# A search over the share of Ga replaced by Al for a wanted formation energy of Ga8SbP7 (Cm)

The question here is which share of Ga replaced by Al gives Ga8SbP7 (Cm) a formation energy of -0.51 eV/atom, to within 0.01 eV/atom. Calculations with PBE, run in Quantum ESPRESSO, are used to answer it. Calculations are available only at the following settings: 0, 12.5, 62.5, 75 and 100 %.

Run 1 is made at 0 %. It gives -0.35 eV/atom. The value obtained at the extreme setting used first is too high. This leaves only the settings on one side to be examined, beginning with 12.5 %, for which the calculation gives -0.37 eV/atom. A straight line through the last two runs reaches the target at about 100 %. The nearest available setting is 100 %, which gives -0.54 eV/atom. Assuming a straight-line dependence through the last two runs, the target would be met at about 85 %. At 75 %, the nearest available setting, the result is -0.49 eV/atom. No available setting meets the target. The neighbouring settings 75 % and 100 % give results on either side of -0.51 eV/atom, yet both fall outside the tolerance. Of the two, 75 % comes closest at -0.49 eV/atom, and linear interpolation places the target at about 85 %.

To close the protocol, the runs are listed below in the same order in which they were made.

| share replaced (%) | formation energy (eV/atom) |
|---|---|
| 0 | -0.35 |
| 12.5 | -0.37 |
| 100 | -0.54 |
| 75 | -0.49 |